Among 13 crystals of space group P-4m2, the aim was to find one with a mean nearest-neighbour distance of 2.097 Å within 0.020 Å. The mean nearest-neighbour distance was calculated for one candidate at a time with PBEsol in VASP. The table below lists the mean atomic mass, known in advance for each candidate.

```
candidate    mean atomic mass (u)
Gd2MnFeSi2                     80
Mg4TeSeS2                      46
Ga3AgAs2Te2                    90
ZrTiCo2P2                      53
TiCo3Ru3Mo                     78
V5CrSi2                        45
Ga3AsP2                        58
AlInB4As2P4                    38
Fe3Co2Pd7                      86
TiSnS4                         49
Zr3HfSe8                       90
Mg2AgAuSb2                     99
Li2Co3Ni3C2                    39
```

Candidates were selected using the trend found earlier for crystals of space group P-4m2: a higher mean atomic mass mostly came with a larger mean nearest-neighbour distance.

The first candidate was Zr3HfSe8, for which the mean nearest-neighbour distance came out as 2.668 Å.

As the last result was too high, the search moved to a lower mean atomic mass and took AlInB4As2P4 (38 u), giving 2.098 Å.

This matched the target of 2.097 Å within the tolerance, so this crystal was the one being looked for.